### Target effective hole mass: a search over crystals that contain zinc

Target: an effective hole mass of 0.43 mₑ, within 0.03 mₑ. Candidates: 10 crystals that contain zinc. Each is calculated with LDA in Quantum ESPRESSO 7.5, one at a time. Earlier calculations give the minimum direct gap for each candidate. These values are listed below.

| candidate | structure | minimum direct gap (eV) |
|---|---|---|
| Sc2TiZnO6 | R3 | 3.464 |
| Zn4Te3Se | P-43m | 1.010 |
| ZnCdSe2 | P-4m2 | 0.666 |
| Zn4SeS3 | P3m1 | 1.589 |
| MgZn2O3 | Cmc2_1 | 1.727 |
| ZnHgS2 | P3m1 | 0.308 |
| Sc2ZnO4 | spinel | 3.011 |
| MgZn4S5 | R3m | 2.166 |
| ZnO | wurtzite | 0.805 |
| Zn2CdS3 | P3m1 | 1.375 |

For crystals that contain zinc, a larger minimum direct gap mostly goes with a larger effective hole mass. The choice of candidate follows this.

1. We start with MgZn2O3, which gives 0.84 mₑ.
2. This is too high. A crystal with a smaller minimum direct gap is next: ZnO, with 0.805 eV. It gives 0.45 mₑ.

This is the crystal sought. The search ends after two runs.